We look for a minimum optical phonon frequency of 75.74 cm⁻¹, within 6.00 cm⁻¹, among 12 crystals of space group P-4m2. One crystal is calculated at a time. The method is r2SCAN, and the program is VASP.

The following values of the mean nearest-neighbour distance were calculated earlier. There is one per candidate.

```
candidate   mean nearest-neighbour distance (Å)
Mg2SeS                                   2.4884
GeSn2Pb                                  2.7507
SiSn2Pb                                  2.7130
ScAl2Ga3N6                               1.9405
MoSiC2                                   1.9399
Si2GeC                                   2.0781
Al5GaP6                                  2.3676
KIn3Sb2Te2                               2.9062
CdHgS2                                   2.5542
Cd2TeS                                   2.6466
HgCdTe2                                  2.8417
Ga2SbP                                   2.4677
```

Among crystals of space group P-4m2, a larger mean nearest-neighbour distance usually goes with a lower minimum optical phonon frequency. The search uses this to pick the next candidate.

The first candidate is CdHgS2. Its minimum optical phonon frequency comes out as 31.01 cm⁻¹. The value falls short of the target. The search moves to a smaller mean nearest-neighbour distance. Ga2SbP has 2.4677 Å and gives 73.48 cm⁻¹. This matches the target of 75.74 cm⁻¹ within the tolerance. The search ends with this crystal.